**A target band gap among crystals that contain nitrogen**

The task is to find which of 13 crystals that contain nitrogen has a band gap of 1.9 eV, give or take 0.2 eV. Each candidate is calculated in turn with LDA, using ABINIT. The crystal structures used here had been relaxed beforehand with a different method, PBEsol.

The following table shows the mean atomic mass of each candidate, a property available before the search begins.

```json
[
  {"candidate": "Zr2NbCN2", "structure": "I4mm", "mean atomic mass (u)": 52.6},
  {"candidate": "AlN", "structure": "zinc blende", "mean atomic mass (u)": 20.5},
  {"candidate": "LiNO3", "structure": "R-3c", "mean atomic mass (u)": 13.8},
  {"candidate": "Ga6PN5", "structure": "Cm", "mean atomic mass (u)": 43.3},
  {"candidate": "Al2GaN3", "structure": "P-3m1", "mean atomic mass (u)": 27.6},
  {"candidate": "In8AsN7", "structure": "Fmm2", "mean atomic mass (u)": 68.2},
  {"candidate": "Si3N4", "structure": "I-43d", "mean atomic mass (u)": 20.0},
  {"candidate": "ScN", "structure": "P6_3/mmc", "mean atomic mass (u)": 29.5},
  {"candidate": "NaN3", "structure": "R-3m", "mean atomic mass (u)": 16.3},
  {"candidate": "Al7InN8", "structure": "P3m1", "mean atomic mass (u)": 26.0},
  {"candidate": "YN", "structure": "P4/nmm", "mean atomic mass (u)": 51.5},
  {"candidate": "YN", "structure": "P6_3/mmc", "mean atomic mass (u)": 51.5},
  {"candidate": "HfTiNO", "structure": "R3m", "mean atomic mass (u)": 64.1}
]
```

Earlier results for crystals that contain nitrogen show that those with a higher mean atomic mass mostly have a smaller band gap. This trend guides the choice among the candidates.

We start with Zr2NbCN2. Its band gap is 0.0 eV. The last result lies below the target, which calls for a lower mean atomic mass. The candidate Al2GaN3, at 27.6 u, yields 2.7 eV. A straight line through the last two results puts the target at a mean atomic mass of about 35.0 u. Of the candidates left, ScN comes nearest (29.5 u), and it gives 0.3 eV. After three runs, the search comes up empty. The results point to a mean atomic mass somewhere between 27.6 u and 29.5 u for the wanted crystal, but no remaining candidate has one there. The nearest was Al2GaN3, at 2.7 eV.